Searching crystals that contain nitrogen for a given density

The runs below search 12 crystals that contain nitrogen for one whose density is 5.464 g/cm³, allowing 0.300 g/cm³ either way. Each run covers one candidate and uses PBE in the unnamed plane-wave code.

The search uses the mean atomic mass of each candidate, already known and given in this table.

```
candidate	structure	mean atomic mass (u)
TaN	NiAs type	97.48
Lu2Si3N4O3	P-42_1m	44.85
Hf3TiN4	Imm2	79.92
Sc2InN3	C2/m	41.13
ScInN2	C2	46.95
ZrNb2Ru2N5	Imm2	54.92
Sc3InN4	Pm-3m	38.21
Sc2Ni2Br3N3	P-6m2	48.90
AlGaIn5N7	R3m	54.92
Mg6Zn2BN	P4/mmm	30.14
HfTi5N6	C2/m	41.82
ScGaN2	P3m1	35.67
```

For crystals that contain nitrogen, the mean atomic mass and the density have mostly risen together in earlier results. Those with a higher mean atomic mass tend to have a higher density, and this guides the choice.

1. First, ScInN2 is calculated. Its density is 6.348 g/cm³.
2. To bring the result down, the search picks a crystal with a lower mean atomic mass: HfTi5N6 (41.82 u). It gives 6.940 g/cm³.
3. Contrary to the rule of thumb, HfTi5N6 moved the result away from the target. The mean atomic mass alone does not decide the outcome, and the search goes on. To bring the result down, the search picks a crystal with a lower mean atomic mass: ScGaN2 (35.67 u). It gives 4.495 g/cm³.
4. Drawing a straight line through the last two points gives a mean atomic mass of roughly 38.11 u for the target, and the nearest remaining candidate, Sc3InN4 (38.21 u), yields 5.332 g/cm³.

With this result the search is complete. It took four runs in total.